# A hunt through films that contain selenium for a target ionisation energy

The search is for one of 8 films that contain selenium with an ionisation energy of 4.647 eV, give or take 0.040 eV. Each candidate is calculated in turn with BEEF-vdW in VASP. The crystal structures were relaxed beforehand with HSE06, a different method from the one used for these values. Previous calculations provide a starting point: the band gap of each candidate, shown here.

```
candidate,crystal structure,film,band gap (eV)
Pb2TeSe(010),C2/m,17.8 Å,0.843
Mg2Cd3Te3Se2(010),Cm,8.9 Å,1.842
SnPb4TeSe4(010),R3m,8.7 Å,0.943
InHgPSe(11-20),R3m,8.4 Å,1.018
Zn4CdTe4Se(100),Imm2,4.3 Å,2.177
SrAlGaSe4(101),P4/nbm,9.6 Å,1.970
Ba2HfSe4(100),I4/mmm,12.8 Å,0.778
Sr5TeSe4(001),I4/m,6.3 Å,2.420
```

Among films that contain selenium, a larger band gap has mostly gone together with a higher ionisation energy in earlier results. That helps decide which candidate to try.

First up is SnPb4TeSe4(010), and its ionisation energy is 4.734 eV.

The value lies above the target. A crystal with a smaller band gap should help, so Pb2TeSe(010) (0.843 eV) is next, giving 4.958 eV.

Pb2TeSe(010) breaks the rule of thumb. Its result lies further from the target, which shows that the band gap alone does not decide the outcome. Since the value was above the target, Ba2HfSe4(100) was tried next, with a smaller band gap of 0.778 eV. The result was 4.659 eV.

This is the crystal we were looking for.